The goal is a volume per atom of 26.71 Å³ for Ga2In2SbAs3 (R3m), with a tolerance of 0.02 Å³. We vary the strain along [0001] under uniaxial stress and calculate each case with PBEsol in Quantum ESPRESSO 7.5. Runs can only be made at -1.5, -0.75, 0, +0.75 and +1.5 %.

We start at 0 %. The result is 26.91 Å³. Here the result is too high. Since stretching a crystal usually gives it more volume, we can tell where to look rather than guess. The next run uses -1.5 %, and it yields 26.71 Å³. That value is near enough to the target, so we stop after two runs.